This search addresses the biaxial strain in the (001) plane at which SnP (I4mm) attains a maximum zone-centre phonon frequency without LO shift of 288.02 cm⁻¹ (tolerance 0.90 cm⁻¹), using UPET 0.3.1 at the PET-MAD-S 1.6 level. Calculations were restricted to -3, -2, -1 and 0 %.

The search is started at 0 %, where 270.75 cm⁻¹ is obtained. The value from the first run at an extreme setting was found to be too low, which left settings on one side only. −2 % was taken next and gave 283.74 cm⁻¹.

Linear estimation based on the last two runs gives a setting of about −2.7 %. The run at −3 %, the closest available, results in 288.53 cm⁻¹. The tolerance is therefore satisfied, and the search was completed after three runs.